## Locating a desired formation energy among crystals of space group Immm

Among 9 crystals of space group Immm, one with a formation energy of −0.539 eV/atom, within 0.060 eV/atom, was sought by calculating candidates in sequence with Quantum ESPRESSO and PBE.

The search draws on the known mean atomic mass of each candidate, given in this table.

```json
[
  {"candidate": "Sc3RuC4", "mean atomic mass (u)": 35},
  {"candidate": "Sc3S2N", "mean atomic mass (u)": 35},
  {"candidate": "Pb7Se5S2", "mean atomic mass (u)": 136},
  {"candidate": "Mg6SiGe2", "mean atomic mass (u)": 35},
  {"candidate": "YSc2In2N5", "mean atomic mass (u)": 48},
  {"candidate": "Ta4Al8Cu3Pt", "mean atomic mass (u)": 83},
  {"candidate": "Sc6InN7", "mean atomic mass (u)": 34},
  {"candidate": "AgAu4", "mean atomic mass (u)": 179},
  {"candidate": "Ni2Pt", "mean atomic mass (u)": 104}
]
```

Among crystals of space group Immm, a higher mean atomic mass has mostly gone with a higher formation energy in earlier results. This guided the choice of candidates.

A first calculation for Sc3S2N gave −1.828 eV/atom. With the result too low, a higher mean atomic mass was called for, and Pb7Se5S2 (136 u) came next, giving −0.562 eV/atom. That places the crystal within the tolerance, and the search among the candidates ended there.